## A target density among crystals of space group Imma that contain zinc

Among 8 crystals of space group Imma that contain zinc, we look for one with a density of 5.30 g/cm³ within 0.20 g/cm³, calculating the density with PET-OMat-S in UPET 0.3.1 for one candidate at a time.

Each candidate comes with a known mean atomic mass, collected in the table below.

| candidate | mean atomic mass (u) |
|---|---|
| Mn2ZnO4 | 34.18 |
| ZnSnH6 | 23.77 |
| ZnSiH6 | 12.44 |
| ZrVZn | 69.18 |
| ZnFeNiO4 | 34.84 |
| ZnGeH6 | 18.01 |
| BaZn2 | 89.36 |
| YZnSn | 91.00 |

For crystals of space group Imma that contain zinc, earlier results link a higher mean atomic mass to a mostly higher density, and the search relies on this link.

Our first calculation, for ZnSiH6, gives a density of 1.71 g/cm³. This is too low, so we turn to a crystal with a higher mean atomic mass: ZrVZn, with 69.18 u, which gives 6.81 g/cm³. We continue with ZnFeNiO4, whose mean atomic mass is lower at 34.84 u, because the last result is too high. This yields 5.39 g/cm³. With this value within the tolerance, the search has found its crystal after three runs.